Using HSE06 in the unnamed plane-wave code, the density of states near the Fermi level is calculated candidate by candidate until one of the 15 crystals that contain tungsten comes within 0.010 states/eV per atom of 0.307 states/eV per atom. Before these calculations, the crystal structures had been relaxed with r2SCAN. The mean atomic mass is already known for every candidate and is listed below.

| candidate | structure | mean atomic mass (u) |
|---|---|---|
| NbWSi2C4 | P3m1 | 47.6 |
| Rh2W | Cmcm | 129.9 |
| PtIrWMo | Pmmm | 166.8 |
| HfTiWSi6 | P2 | 64.3 |
| Al2WMo5 | P-4m2 | 89.7 |
| TiTaAlW | P4mm | 109.9 |
| Ir2W | Cmcm | 189.4 |
| WSiGe | F222 | 94.9 |
| HfTi2WSi4 | Pmm2 | 71.3 |
| TaW2Si6 | Fmmm | 79.7 |
| AlWMo2 | P4_2/mmc | 100.7 |
| W3Mo2N5 | P-6m2 | 81.3 |
| IrW | P4/mmm | 188.0 |
| Zr2W3N5 | P-6m2 | 80.4 |
| Nb3W5 | Im-3m | 149.7 |

Guided by earlier results for crystals that contain tungsten, the search assumes that a higher mean atomic mass mostly means a higher density of states near the Fermi level.

For AlWMo2, the first candidate, the result is 0.361 states/eV per atom.

The result exceeds the target. Moving to a lower mean atomic mass, the next candidate is Zr2W3N5 (80.4 u), which gives 0.175 states/eV per atom.

The last two results, joined by a straight line, point to a mean atomic mass near 94.8 u. Next is WSiGe, whose mean atomic mass of 94.9 u is the closest remaining. The result is 0.304 states/eV per atom.

Here the search is complete. This is the crystal that matches 0.307 states/eV per atom.